Among 12 crystals of space group R-3c, a crystal with a maximum zone-centre phonon frequency without LO shift of 416.77 cm⁻¹ is sought, with a tolerance of 40.00 cm⁻¹. Each candidate is calculated in turn, using PBEsol in the unnamed plane-wave code.

The following table lists the mean atomic mass, which is known for every candidate.

| candidate | mean atomic mass (u) |
|---|---|
| InBO3 | 35 |
| CuPd2Sn3 | 105 |
| In2O3 | 56 |
| CrBO3 | 22 |
| SrSnO3 | 51 |
| Zr3N | 72 |
| CuAu2Sn3 | 136 |
| Y2O3 | 45 |
| Al2O3 | 20 |
| FeBO3 | 23 |
| LuScO3 | 54 |
| Sc2O3 | 28 |

Within crystals of space group R-3c, earlier results show a trend. Those whose mean atomic mass is higher mostly have a maximum zone-centre phonon frequency without LO shift that is lower. This trend guides which candidate is taken next.

1. InBO3 is calculated first. The result is 1225.56 cm⁻¹.
2. Since the result lies above the target, a crystal with a higher mean atomic mass is taken next: CuPd2Sn3, at 105 u, which gives 229.35 cm⁻¹.
3. Since the result is too low, Zr3N is chosen next for its lower mean atomic mass of 72 u. It yields 516.53 cm⁻¹.

The search closes here without a result. The rule that guided it, applied to the values obtained, calls for a mean atomic mass from 72 u to 105 u. No untried candidate lies in that range. Of the crystals computed, Zr3N came closest, with 516.53 cm⁻¹.